Search for a target maximum zone-centre phonon frequency without LO shift among crystals of space group R3m

Among 12 crystals of space group R3m, a crystal with a maximum zone-centre phonon frequency without LO shift of 760.80 cm⁻¹, within 30.00 cm⁻¹, was sought by calculating the maximum zone-centre phonon frequency without LO shift of one candidate after another with PET-OMAD-S+D3(BJ) in UPET 0.3.1.

Values of the bulk modulus from earlier calculations are available for all candidates and are given in the table.

```
candidate   bulk modulus (GPa)
ZnGeN2                   166.9
ZnSiN2                   191.5
Mg2Cd2TeS3                54.1
Si4SnC5                  199.3
WPBr                      69.1
As2Te2S                   58.6
YAl2InN4                 200.1
YInB2N4                   89.1
Si4GeC5                  212.7
AlIn4Sb3P2                53.6
BiSbTe2S                  49.3
Ga3In2P5                  76.8
```

In earlier results for crystals of space group R3m, the bulk modulus and the maximum zone-centre phonon frequency without LO shift mostly rise together, and this relation guided which candidate came next.

The search begins with Si4SnC5, which gives 917.49 cm⁻¹.

Since the value exceeds the target, the next candidate is ZnGeN2, whose bulk modulus is lower at 166.9 GPa. Its result is 779.41 cm⁻¹.

Its result meets the target of 760.80 cm⁻¹ within the tolerance, which identifies it as the crystal sought.